## Adjustment of biaxial strain in the (0001) plane to reach a set mean nearest-neighbour distance for TiAsCl (P3m1)

This search determined the biaxial strain in the (0001) plane at which the mean nearest-neighbour distance of TiAsCl (P3m1) equalled 2.4704 Å within 0.0006 Å, using LDA in CP2K. Calculations could be carried out only at -1, -0.5, 0, +0.5 and +1 %.

At 0 %, the starting point, the result was 2.4654 Å. It was known that stretching a crystal usually moves its atoms apart. As the value was too low, +0.5 % was chosen next, and it gave 2.4684 Å. The straight line through the two most recent results crossed the target near +0.83 %. At +1 %, the nearest available setting, the result was 2.4716 Å. Neither +0.5 % nor +1 % gave a result within the tolerance, although the two settings were neighbours and their results enclosed the target of 2.4704 Å. Of the two, +1 % was closer, with 2.4716 Å. The target would have been reached at about +0.81 % on a straight line between them.